**Selecting point defects in crystals that contain indium by change in volume per atom**

The task is to identify which of 12 point defects in crystals that contain indium has a change in volume per atom within 0.09 % of -0.94 %, calculating the change in volume per atom with PBE+D3(BJ) in GPAW for one candidate at a time. Earlier calculations already provide the distance to the site's neighbours for each candidate. These values are:

```
candidate     crystal structure                      defect  mean distance to neighbours (Å)
GaIn3TeSe3                 P3m1                    8.33% Si                           2.4368
Ga6In2Te3Se5               P3m1                    5.56% Sn                           2.8234
Ga3InTe4                   P3m1  Sn-doped, cell of 32 atoms                           2.8341
In4Se3S                    P3m1                    8.33% Bi                           2.9266
Ga3InSe4                     Cm                    16.7% Si                           2.4498
InSe                        R3m  As-doped, cell of 28 atoms                           2.6125
Ga2In6Se5S3                  Pm                      10% Br                           2.7758
GaIn3Se4                   P3m1                    8.33% Ge                           2.5616
InBrO                      Pmmn  Ge-doped, cell of 24 atoms                           2.0227
Ga6In2TeSe7                P3m1                    16.7% Sn                           2.8468
GaIn3Se2S2                  R3m  As-doped, cell of 32 atoms                           2.6135
Ga7InSe8                     Pm                    12.5% Cl                           2.7912
```

Among point defects in crystals that contain indium, a larger distance to the site's neighbours has mostly gone with a larger change in volume per atom in earlier results, and the search uses this as a guide.

Candidate 1, Ga6In2Te3Se5 with 5.56% Sn, yields 0.85 %.

That is too high, so a crystal with a smaller distance to the site's neighbours comes next: Ga3InSe4 with 16.7% Si, with a distance to the site's neighbours of 2.4498 Å. It gives -0.98 %.

With this result the crystal in question is found, after two runs.